Among 12 films that contain aluminium, one with an electron affinity of 3.67 eV is sought. The tolerance is 0.07 eV. Candidates are calculated one after the other with HSE06 in VASP. The crystal structures were relaxed beforehand with PBEsol.

The table below shows the band gap for each candidate. These values come from earlier calculations.

| candidate | crystal structure | film | band gap (eV) |
|---|---|---|---|
| Al2AsP(11-20) | P3m1 | 11.8 Å | 2.300 |
| Al2BiAs(11-20) | P3m1 | 6.4 Å | 0.761 |
| BaAl2Te4(100) | I422 | 4.2 Å | 2.917 |
| AlGa4As4P(100) | I-4m2 | 8.0 Å | 1.724 |
| AlGaInAs3(11-20) | P3m1 | 6.2 Å | 0.904 |
| Al2GaAs3(100) | I-4m2 | 4.0 Å | 2.479 |
| Al4GaAs5(100) | I-4 | 18.0 Å | 1.227 |
| AlAs(110) | zinc blende | 14.1 Å | 1.476 |
| Y2Al5In3N10(11-20) | – | 8 Å, Y at the surface | 2.410 |
| AlP(110) | zinc blende | 9.7 Å | 1.666 |
| AlBN2(010) | Pmc2_1 | 10.0 Å | 3.127 |
| Al3InBi3As(010) | Cm | 11.1 Å | 0.773 |

Earlier results cover films that contain aluminium. In them, a smaller electron affinity usually accompanies a larger band gap. That trend guides which candidate comes next. The search starts with AlP(110). The result is 4.56 eV. This lies above the target. The search moves to a larger band gap. The candidate is Al2GaAs3(100) (2.479 eV), and it gives 3.48 eV. A straight line through the last two results puts the target at a band gap of about 2.336 eV. Of the remaining candidates, Al2AsP(11-20) comes nearest, at 2.300 eV. It gives 3.66 eV. This crystal is the one sought. The search ends.